**The effective electron mass of crystals that contain gallium: finding a match to a target**

The target is an effective electron mass of 0.446 mₑ, within 0.020 mₑ, among 11 crystals that contain gallium. Each candidate is calculated separately with PBE in Quantum ESPRESSO. The minimum direct gap of the candidates, taken from earlier calculations, is listed below.

```
candidate,structure,minimum direct gap (eV)
Al2GaPN2,P2_1,2.58
YGa3N4,Pc,1.74
AlGaS3,R3c,1.51
Ga5As4P,I-4m2,0.41
YSc2GaN4,P4/mmm,0.30
Ga5SbP4,Imm2,0.49
Al7GaN8,P3m1,3.37
AlGaN2O8,C2,4.29
Ga2InBiO6,R3,2.50
AlGaSbAs,Cm,0.34
Y3Sc3GaN7,R3m,1.02
```

Among crystals that contain gallium, a larger minimum direct gap mostly goes with a larger effective electron mass, according to earlier results. The search uses this.

The first result, for Ga2InBiO6, is 0.634 mₑ.

This is more than the target, which points toward a smaller minimum direct gap. AlGaS3, with 1.51 eV, gives 0.155 mₑ.

A straight line through the last two results puts the target at a minimum direct gap of about 2.11 eV. Of the crystals left, YGa3N4 comes nearest (1.74 eV), and it gives 0.214 mₑ.

For a target of 0.446 mₑ, the search rule and the results so far narrow the minimum direct gap to between 1.74 eV and 2.50 eV. No untried candidate lies in this interval, so the search stops here. The closest result remains 0.634 mₑ, for Ga2InBiO6.